## Tuning the volume per atom of IrSe2 (CdI2 type) by biaxial strain in the (0001) plane

The aim here is a volume per atom of 19.452 Å³ for IrSe2 (CdI2 type), accurate to 0.040 Å³, and the setting to vary is the biaxial strain in the (0001) plane. All runs use PBE+D3(BJ) in VASP 6.6.1. It is worth stating the constraint explicitly: the only settings available for runs are -1.2, 0, +1.2 and +2.4 %.

The first calculation is done at +1.2 %. It gives 19.712 Å³. The value so far is too high. Since stretching a crystal usually gives it more volume, the next setting should lie on the side this indicates, and so we take −1.2 %, which gives 19.159 Å³.

The straight line through the two most recent results crosses the target close to +0.1 %. So we run at 0 %, the nearest setting, and get 19.435 Å³. That lies within the tolerance of the target, so the search ends here.